**Adjusting the strain along [100] under uniaxial stress to set the volume per atom of Si5Sn3 (Cmm2)**

Using LDA in CP2K, we look for the strain along [100] under uniaxial stress at which the volume per atom of Si5Sn3 (Cmm2) equals 24.04 Å³ to within 0.03 Å³. For this question the available settings are -2, -1, 0, +1 and +2 %. Intermediate values cannot be run.

At -2 %, the first calculation gives 23.75 Å³. The result so far is too low, and stretching a crystal usually gives it more volume. On that basis the search continues with -1 %, which returns 23.88 Å³. The last two points, joined by a straight line, suggest about +0.2 %. We take the nearest available setting, 0 %, which gives 24.02 Å³. The result lies within the tolerance, which completes the search after three runs.